# Static permittivity of PbI2 (CdI2 type) as a function of biaxial strain in the (0001) plane

This record follows a search for the biaxial strain in the (0001) plane that brings the static permittivity of PbI2 (CdI2 type) to 15.1, within 0.1. All runs used PBE+D3(BJ) in VASP 6.6.1. Calculations are available only at the following settings: -3.6, -2.4, -1.2 and 0 %.

The first run, at 0 %, gives 16.6. With the first run at the edge of the range and its value too high, there is just one direction left. We continue with -2.4 % and obtain 15.2. The result lies within the tolerance, and no further runs are needed.